Target: a maximum zone-centre phonon frequency without LO shift of 318 cm⁻¹, within 20 cm⁻¹, among 12 crystals of space group Cm. Each candidate is calculated in turn with PET-OMAD-S in UPET 0.3.1.

Already available for all candidates is the mean atomic mass, shown below.

```json
[
  {"candidate": "Zn5SeS4", "mean atomic mass (u)": 53},
  {"candidate": "Mg6Se5S", "mean atomic mass (u)": 48},
  {"candidate": "Si3Ge2Sn3C4", "mean atomic mass (u)": 53},
  {"candidate": "Ti3Mo5CN7", "mean atomic mass (u)": 46},
  {"candidate": "W2GeSn3", "mean atomic mass (u)": 133},
  {"candidate": "Hg2SeS", "mean atomic mass (u)": 128},
  {"candidate": "Si3Ge2SnC2", "mean atomic mass (u)": 47},
  {"candidate": "Al3GaO6", "mean atomic mass (u)": 25},
  {"candidate": "Zn4SnTe4Se", "mean atomic mass (u)": 97},
  {"candidate": "In4Sb2AsP", "mean atomic mass (u)": 101},
  {"candidate": "Zn2Al5Cu3", "mean atomic mass (u)": 46},
  {"candidate": "Al5As3P2", "mean atomic mass (u)": 42}
]
```

Among crystals of space group Cm, a higher mean atomic mass has mostly gone with a lower maximum zone-centre phonon frequency without LO shift in earlier results, and the search uses this as a guide.

The first candidate is Si3Ge2SnC2, and its maximum zone-centre phonon frequency without LO shift comes out as 862 cm⁻¹. With the result too high, the search moves to Hg2SeS, whose mean atomic mass is 128 u, a higher value. It yields 259 cm⁻¹. That is too low, so a crystal with a lower mean atomic mass is next: In4Sb2AsP, with a mean atomic mass of 101 u. It gives 296 cm⁻¹. A straight line through the last two results puts the target at a mean atomic mass of about 85 u. Of the remaining candidates, Zn4SnTe4Se comes nearest (97 u), and it gives 213 cm⁻¹. The result for Zn4SnTe4Se moved away from the target, against the rule of thumb, so mean atomic mass is not all that counts. The search continues. Next, Zn5SeS4, picked for its lower mean atomic mass of 53 u because the last value was too low. It returns 329 cm⁻¹. The crystal meets the requirement, so no further candidates are checked. Total: five runs.